We look for the biaxial strain in the (001) plane that brings the density of CoNiB2 (Amm2) to 7.753 g/cm³, within 0.030 g/cm³, using PET-MAD-S 1.6 calculations in UPET. Runs are possible only at the following settings: -3, -1.5, 0, +1.5 and +3 %.

The first run, at 0 %, gives 7.487 g/cm³. The result so far is too low. As stretching a crystal usually lowers its density, the search moves to -3 %, which yields 7.761 g/cm³. That is within the tolerance. The search stops here, after two runs. For exactly 7.753 g/cm³, interpolation between runs gives about -2.91 %.